Search over pressure for a chosen lattice parameter a in MgCoO2 (R-3m)

Aim: find the pressure at which MgCoO2 (R-3m) has a lattice parameter a of 2.999 Å, within 0.002 Å. Calculations with rigid-ion Morse in LAMMPS. Settings that can be run are limited to 0, 2, 4, 6 and 8 GPa.

First run at 6 GPa: 2.966 Å. The value is too low. Pressure usually shortens the lattice parameters, so the search moves to 4 GPa, which gives 2.976 Å.

A linear estimate gives about -0.6 GPa. Run at 0 GPa, nearest possible: 2.999 Å. That meets the target 2.999 Å within tolerance. Search stopped after three runs.